### Dependence of the mean nearest-neighbour distance of KZnF3 (cubic perovskite) on biaxial strain in the (001) plane

For KZnF3 (cubic perovskite), the biaxial strain in the (001) plane was sought at which the mean nearest-neighbour distance equals 2.1949 Å to within 0.0005 Å, using Quantum ESPRESSO 7.5 with PBEsol. No settings other than -0.5, 0, +0.5 and +1 % are accessible in the calculations.

The first setting tested was 0 %, giving 2.1911 Å. Because stretching a crystal usually moves its atoms apart, a result that is too low indicates on which side the next setting lies. +1 % was therefore run, giving 2.1947 Å. This is within the tolerance of the target, and the search was ended after two runs.